This search covers 12 crystals that contain aluminium. The goal is a minimum optical phonon frequency of 102 cm⁻¹, within 3 cm⁻¹. Each candidate is calculated in turn with PET-OMAD-S in UPET 0.3.1.

For reference, the table gives the bulk modulus of all candidates. The numbers are from earlier calculations.

| candidate | structure | bulk modulus (GPa) |
|---|---|---|
| Al8Cu3Pt | C222 | 109.91 |
| Ti3Al4Pt | Pm | 124.28 |
| Al2NiCu | R3m | 118.92 |
| AlGa3P4 | P3m1 | 78.24 |
| Sc3AlPb | Pm-3m | 50.73 |
| TiTaAl5Mo | P4/mmm | 126.86 |
| Zr2Al3In3 | P-4m2 | 91.71 |
| YScAl2P4 | R-3m | 97.92 |
| AlInP2 | R3m | 73.25 |
| Al3AsPN | P3m1 | 90.70 |
| LuZnAlC2 | P-4m2 | 134.11 |
| AlWN2 | P3m1 | 251.94 |

Candidates are chosen with one trend in mind. In earlier results for crystals that contain aluminium, those with a higher bulk modulus mostly show a higher minimum optical phonon frequency.

1. The search starts with Al8Cu3Pt. The result is 60 cm⁻¹.
2. The value is too low. The next crystal, LuZnAlC2, has a higher bulk modulus of 134.11 GPa. The result is 111 cm⁻¹.
3. By a straight line through the last two results, the target lies near a bulk modulus of 129.84 GPa. The next candidate is TiTaAl5Mo, with 126.86 GPa. It gives 122 cm⁻¹.
4. TiTaAl5Mo did not follow the tendency. Its result is further from the target. The bulk modulus is not the whole story, and the search goes on. Since the value is too high, Al2NiCu follows, with its lower bulk modulus of 118.92 GPa. The result is 72 cm⁻¹.
5. The value falls short of the target. The search moves to a higher bulk modulus. Ti3Al4Pt has 124.28 GPa and gives 100 cm⁻¹.

This crystal reaches 102 cm⁻¹ within the tolerance. The search stops here.